Find the biaxial strain in the (110) plane for which the band gap of Rb4ZrSe4 (P-43m) equals 2.675 eV, within 0.006 eV. The calculations use PBEsol and run in GPAW. Only the following settings can be computed: -2, -1, 0, +1 and +2 %.

At 0 %, the first calculation gives 2.626 eV. Too low. With one point we cannot tell which way to move. So we try +2 %. The result is 2.544 eV.

Draw a straight line through the last two results. It meets the target near -1.2 %. We run at -1 %, the closest setting. The result is 2.659 eV. We moved in the right direction but fell short. We go on to -2 %. The result is 2.675 eV. The result lies within the tolerance. We are done after four runs.